**Finding the biaxial strain in the (11-20) plane that gives B2PN (R3m) a chosen volume per atom**

Using LDA in CP2K, I searched for the biaxial strain in the (11-20) plane at which B2PN (R3m) has a volume per atom of 8.411 Å³, with a tolerance of 0.020 Å³. In practice, runs were possible at the following settings and no others: -0.8, 0, +0.8 and +1.6 %.

Starting at +0.8 % gives a value of 8.637 Å³. It is known that stretching a crystal usually gives it more volume. As the result up to this point was too high, this pointed towards -0.8 %, which gave 8.413 Å³. Since this is within the tolerance, the search stopped at this point, having taken two runs.